Target: an elastic constant C12 of 72 GPa, with a tolerance of 6 GPa. Candidates: 14 crystals of the Cu3Au type that contain aluminium. Each is calculated in turn with PET-OMat-S in UPET. For each candidate, the mean nearest-neighbour distance from earlier calculations is listed here.

| candidate | mean nearest-neighbour distance (Å) |
|---|---|
| AlMo3 | 2.797 |
| AlNi3 | 2.514 |
| ZrAl3 | 2.905 |
| MnAl3 | 2.735 |
| AlPt3 | 2.770 |
| Mg3Al | 3.098 |
| LiAl3 | 2.843 |
| TiAl3 | 2.814 |
| YAl3 | 3.015 |
| Al3Rh | 2.738 |
| Al3Co | 2.678 |
| La3Al | 3.520 |
| ScAl3 | 2.903 |
| LuAl3 | 2.974 |

The choice is guided by earlier results for crystals of the Cu3Au type that contain aluminium, where a larger mean nearest-neighbour distance mostly went along with a lower elastic constant C12. For Mg3Al, the first crystal calculated, the elastic constant C12 is 25 GPa. That's too low, so next is a crystal with a smaller mean nearest-neighbour distance: ZrAl3, at 2.905 Å. It gives 71 GPa. This crystal meets the target, and the search ends after two runs.